The question here is at which biaxial strain in the (001) plane the strain normal to the plane of MnMoGe2 (P2_1) reaches 0.64 %, within 0.10 %. Calculations with MACE-MPA-0 in MACE are used to answer it. Calculations are available only at the following settings: -2, -1, +1 and +2 %.

Starting at −2 %, the result is 1.32 %. The value so far is too high. Since a crystal that is stretched in a plane usually gets thinner across it, the next setting to try is +1 %, which gives −0.59 %. A straight line through the last two runs reaches the target at about −0.9 %. The nearest available setting is −1 %, which gives 0.63 %. The result lies within the tolerance of the target value, so no further runs are needed.

For reference, all of the runs discussed so far are collected in the following table in the order in which they were made.

```
strain (%)  normal strain (%)
−2                       1.32
1                       −0.59
−1                       0.63
```